## Drude plasma energy of TaC (rock salt) as a function of pressure

We look for the pressure at which TaC (rock salt) has a Drude plasma energy of 8.52 eV. A deviation of up to 0.01 eV is accepted. Each run is a PBEsol calculation with the unnamed plane-wave code. The list of possible settings is fixed: 0, 5, 10 and 15 GPa. Runs at other settings are not possible.

At 0 GPa, the first calculation gives 8.29 eV. Run one sat at the edge of the available settings. The value it gave was too low. So the search can only move one way from here. Next up is 10 GPa, which gives 8.45 eV. A straight line through the last two runs reaches the target at about 14.4 GPa. The nearest available setting is 15 GPa, which gives 8.52 eV. That is within the tolerance of the target. The search ends here.